For BaClF (P4/nmm), which pressure gives an elastic constant C11 of 89.77 GPa, within 2.00 GPa? I find out by running PET-OMAD-S calculations in UPET. Runs are available at 0, 1.5, 3 and 6 GPa and at no other setting.

At 1.5 GPa, the first result is 80.70 GPa.

Too low, but from one point I do not know which way to move. A second run at 6 GPa gives 104.59 GPa.

A straight line through the last two runs reaches the target at about 3.2 GPa. The nearest setting available is 3 GPa, and it gives 89.09 GPa.

That is close enough to 89.77 GPa, and the search ends.

The following table gathers the runs described above, listed in the order I ran them.

| pressure (GPa) | C11 (GPa) |
|---|---|
| 1.5 | 80.70 |
| 6 | 104.59 |
| 3 | 89.09 |